**Mean nearest-neighbour distance of ZrWO5 (I4mm) as a function of pressure**

We seek the pressure that brings the mean nearest-neighbour distance of ZrWO5 (I4mm) to 1.853 Å, within 0.001 Å, using PBEsol calculations in Quantum ESPRESSO 7.5. Restriction: the setting is limited to 0, 1.5, 3, 4.5 and 6 GPa.

The first run is at 6 GPa and gives 1.849 Å.

The value so far is too low. Since pressure usually brings the atoms closer together, the next setting is 3 GPa, on the side this indicates. It gives 1.859 Å.

A straight line through the last two runs reaches the target at about 4.8 GPa. The nearest available setting is 4.5 GPa, which gives 1.854 Å.

The result lies within the tolerance around the target 1.853 Å. The search stops after three runs.